Here we want to know what share of Ti replaced by Al brings the lattice parameter a of Ti2O3 (R-3c) to 4.97 Å, within a tolerance of 0.02 Å. Each step is a calculation with PBE using VASP. Keep in mind that runs can only be done at the following settings: 0, 25, 50, 75 and 100 %.

Starting at 75 %, the result is 4.91 Å. This value is below the target, and one point alone does not show the direction to move. A second run at 100 % gives 4.81 Å. From the last two runs, a linear estimate puts the target at roughly 60 %. We take 50 %, the nearest available setting, and obtain 5.01 Å. The search ends without a match. The target of 4.97 Å lies between the results for 50 % and 75 %, which are neighbouring settings, but neither result is within the tolerance. The closer one is 50 %, with 5.01 Å. A straight line between the two results reaches the target at about 60 %.